**Screening of crystals of space group R-3 for a target elastic constant C13**

One of 9 crystals of space group R-3 is to be identified whose elastic constant C13 comes to 57 GPa, within 2 GPa. The candidates are calculated in turn with PET-OMat-S+D3(BJ) in UPET 0.3.1. Values of the formation energy are available for every candidate from prior calculations. They are given in the table.

```json
[
  {"candidate": "HgSnS3", "formation energy (eV/atom)": -0.389},
  {"candidate": "LuScB2S6", "formation energy (eV/atom)": -1.232},
  {"candidate": "BiSbI6", "formation energy (eV/atom)": -0.732},
  {"candidate": "LaScB2S6", "formation energy (eV/atom)": -1.255},
  {"candidate": "ZnSnS3", "formation energy (eV/atom)": -0.578},
  {"candidate": "ScInB2S6", "formation energy (eV/atom)": -0.863},
  {"candidate": "Cu2GeCl6", "formation energy (eV/atom)": -0.851},
  {"candidate": "YScB2S6", "formation energy (eV/atom)": -1.244},
  {"candidate": "HfSn2S6", "formation energy (eV/atom)": -0.872}
]
```

Among crystals of space group R-3, a higher formation energy has mostly gone with a lower elastic constant C13 in earlier results, and the choice is made accordingly.

For ScInB2S6, the first candidate, the calculation gives 53 GPa. The result falls short of the target. The next candidate is therefore HfSn2S6, whose formation energy is lower at −0.872 eV/atom. Its result is 16 GPa. The rule of thumb fails for HfSn2S6, whose result moved away from the target. Factors other than the formation energy evidently contribute, and further candidates are examined. Since the value is too low, the search moves to a lower formation energy and takes YScB2S6 (−1.244 eV/atom), which yields 56 GPa. The crystal thus meets the target of 57 GPa, and no further candidate is examined.